### Band gap of crystals of space group C2/m: screening for a target value

Which of 13 crystals of space group C2/m has a band gap of 0.9 eV, within 0.2 eV? The band gap is calculated with r2SCAN in the unnamed plane-wave code, one candidate at a time.

The formation energy of each candidate, taken from earlier calculations, is listed below.

| candidate | formation energy (eV/atom) |
|---|---|
| In2Ni3Bi2 | -0.014 |
| Sr4TaAlO8 | -3.252 |
| MgAl3B8 | -0.115 |
| Ta2Se5 | -0.534 |
| YNbO4 | -3.355 |
| Hf2V2WMo | -0.124 |
| ZnSn2Pb3Te6 | -0.354 |
| Y2Si2Se7 | -1.080 |
| Sc4Ga3N7 | -1.304 |
| Ba2YTaO6 | -3.481 |
| TiNbCN | -1.252 |
| ZrNbO4 | -3.181 |
| Ba5SeS4 | -2.433 |

Among crystals of space group C2/m, earlier results indicate that a higher formation energy mostly goes with a smaller band gap. The choice of candidates was guided by this.

The first candidate is Sr4TaAlO8. Its band gap comes out as 3.5 eV.

To bring the value down, Y2Si2Se7 is calculated (formation energy -1.080 eV/atom, higher): 0.9 eV.

With this result the search ends, since this crystal is the one being looked for.